Which of these 8 chlorine vacancies in crystals that contain chlorine comes to a defect formation energy of 4.478 eV, within 0.100 eV? Each is calculated in turn with PBE using VASP. For each candidate, the maximum shift of a host atom is already known from previous calculations:

| candidate | crystal structure | defect | max. shift of a host atom (Å) |
|---|---|---|---|
| Ni3Sn2PCl | R3m | Cl vacancy, cell of 27 atoms | 0.29 |
| Rb2WCl6 | Fm-3m | Cl vacancy, cell of 35 atoms | 0.28 |
| RbClO3 | R3m | Cl vacancy, cell of 34 atoms | 1.24 |
| KCl | rock salt | Cl vacancy, cell of 31 atoms | 0.03 |
| Cs2CrAgCl6 | P-3m1 | Cl vacancy, cell of 29 atoms | 0.38 |
| LiAgCl2 | P3m1 | Cl vacancy (next to 3 Ag and 1 Li), cell of 35 atoms | 0.70 |
| MgCl2 | P4_2/mnm | Cl vacancy, −1% biaxial strain in the (001) plane, cell of 23 atoms | 0.11 |
| Na3I2Cl | P-3m1 | Cl vacancy, cell of 23 atoms | 0.06 |

Among chlorine vacancies in crystals that contain chlorine, a larger maximum shift of a host atom has mostly gone with a lower defect formation energy in earlier results, and the search uses this.

We begin with the Cl vacancy in LiAgCl2. Its defect formation energy comes out as 2.426 eV. The result is below the target. We turn to the Cl vacancy in Na3I2Cl, whose maximum shift of a host atom is smaller at 0.06 Å, and obtain 4.306 eV. This is too low, so a crystal with a smaller maximum shift of a host atom is next: the Cl vacancy in KCl, with 0.03 Å. It gives 4.454 eV. That settles the search: this crystal is the one wanted.